The question is this. At which pressure does the transverse speed of sound of InP (zinc blende) reach 2.59 km/s, within 0.01 km/s? Calculations with LDA in VASP will answer it. The choice of setting is limited. A run can be made at 0, 2, 4 and 6 GPa only.

The first setting is 4 GPa. It gives 2.55 km/s. This is too low. One run does not show which way to go. A second run is therefore made at 6 GPa. It gives 2.49 km/s. A straight line through the last two runs reaches the target at about 2.7 GPa. The nearest available setting is 2 GPa. It gives 2.59 km/s. This is within the tolerance. No further run is needed.